We have 10 crystals that contain sulfur. We look for one with a band gap of 2.24 eV, within 0.10 eV. Each candidate is calculated separately with PBEsol, using VASP. Each candidate's formation energy is known from earlier calculations and is shown in the table.

```
candidate          formation energy (eV/atom)
MgHg2Te2S (P3m1)                       −0.391
Al2CdS4 (I-4)                          −0.971
Y2S3 (Pbcn)                            −2.095
Sr4SeS3 (Pm-3m)                        −2.149
Pt4Se3S (Pm-3m)                        −0.024
Sr2CaS3 (P-3m1)                        −2.185
Li5AgSO2 (P4/mmm)                      −1.414
HgPbS2 (R-3m)                          −0.288
NaIn5S8 (F-43m)                        −0.655
LiZr2BiS6 (Pmm2)                       −1.088
```

To choose, we look at earlier results for crystals that contain sulfur. There, a smaller band gap mostly goes with a higher formation energy. The first candidate is HgPbS2. Its band gap comes out as 0.00 eV. The value is below the target. The next candidate should have a lower formation energy. We take Y2S3, whose formation energy is −2.095 eV/atom. The result is 1.89 eV. We are too low. A crystal with a lower formation energy should help. Sr2CaS3 has −2.185 eV/atom and gives 2.21 eV. The search ends here, since this crystal is the one we looked for.